# Nb2O5 (C2/m): choosing the biaxial strain in the (001) plane to reach a given volume per atom

Calculations with SIESTA 5.4.2 at the LDA level were used to find the biaxial strain in the (001) plane for which the volume per atom of Nb2O5 (C2/m) lies within 0.04 Å³ of 13.42 Å³. I could run the calculations only at the following settings: -2, -1, 0, +1 and +2 %.

My first calculation was made at +1 % and gave 13.80 Å³.

It is known that stretching a crystal usually gives it more volume. Because the current value was too high, this pointed to 0 % as the next setting, and the run there gave 13.60 Å³.

A linear estimate from the last two results puts the target near -0.9 %. I used the closest available setting, -1 %, which gave 13.42 Å³.

The result meets the target of 13.42 Å³ within the tolerance, which ended the search after three runs.